# Finding a target surface energy within films that contain tin

Which of 12 films that contain tin has a surface energy of 0.58 J/m², within 0.04 J/m²? I calculate the surface energy with PBE in CP2K 2026.2, one candidate at a time.

Earlier calculations provide the mean nearest-neighbour distance for each candidate, as follows.

```json
[
  {"candidate": "SnPbTe2(11-20)", "crystal structure": "R-3m", "film": "9.2 Å", "mean nearest-neighbour distance (Å)": 3.041},
  {"candidate": "HfSnO4(001)", "crystal structure": "P2/c", "film": "5.3 Å", "mean nearest-neighbour distance (Å)": 2.053},
  {"candidate": "SnPbSe2(11-20)", "crystal structure": "R-3m", "film": "4.3 Å", "mean nearest-neighbour distance (Å)": 2.814},
  {"candidate": "SnO2(100)", "crystal structure": "rutile", "film": "9.7 Å", "mean nearest-neighbour distance (Å)": 2.075},
  {"candidate": "GeSn(100)", "crystal structure": "Fmmm", "film": "11.0 Å", "mean nearest-neighbour distance (Å)": 2.763},
  {"candidate": "ZnSnAsP(11-20)", "crystal structure": "R3m", "film": "6.2 Å", "mean nearest-neighbour distance (Å)": 2.477},
  {"candidate": "HfSnS4(110)", "crystal structure": "Imma", "film": "5.2 Å", "mean nearest-neighbour distance (Å)": 2.423},
  {"candidate": "NiAuSn2(11-20)", "crystal structure": "P-3m1", "film": "12.5 Å", "mean nearest-neighbour distance (Å)": 2.642},
  {"candidate": "Sn2SeS(11-20)", "crystal structure": "R-3m", "film": "8.4 Å", "mean nearest-neighbour distance (Å)": 2.722},
  {"candidate": "SnSiO4(010)", "crystal structure": "Cmmm", "film": "12.9 Å", "mean nearest-neighbour distance (Å)": 1.869},
  {"candidate": "PtSnS(001)", "crystal structure": "P2_13", "film": "9.2 Å", "mean nearest-neighbour distance (Å)": 2.436},
  {"candidate": "TiSnS4(110)", "crystal structure": "Imma", "film": "10.2 Å", "mean nearest-neighbour distance (Å)": 2.405}
]
```

In earlier results for films that contain tin, the surface energy mostly falls as the mean nearest-neighbour distance rises, so a larger mean nearest-neighbour distance points to a lower surface energy. I picked candidates on that basis. The first candidate is SnPbSe2(11-20), with a surface energy of 0.17 J/m². To bring the value up, I pick ZnSnAsP(11-20), with a smaller mean nearest-neighbour distance (2.477 Å), and get 0.57 J/m². This crystal meets the target of 0.58 J/m², which ends the search.